We set out to find which pressure gives KMg4As2P (P4/mmm) a volume per atom of 23.3 Å³, within 0.1 Å³, by calculating with PBEsol in VASP. Any answer has to come from a short list, since runs are available at 0, 1, 2, 3 and 4 GPa and nowhere in between.

Starting at 0 GPa, we obtain 24.3 Å³. At this point the value is too high. It is well established that pressure lowers the volume per atom, so 1 GPa is the sensible next step. It gives 23.5 Å³.

The change was in the right direction, though too small. Pushing on to 2 GPa gives 22.8 Å³. No setting meets the target of 23.3 Å³. It lies between the values for the adjacent settings 1 GPa and 2 GPa, and both fall outside the tolerance. 1 GPa comes closest, with 23.5 Å³. A simple linear interpolation puts the crossing point at around 1.3 GPa.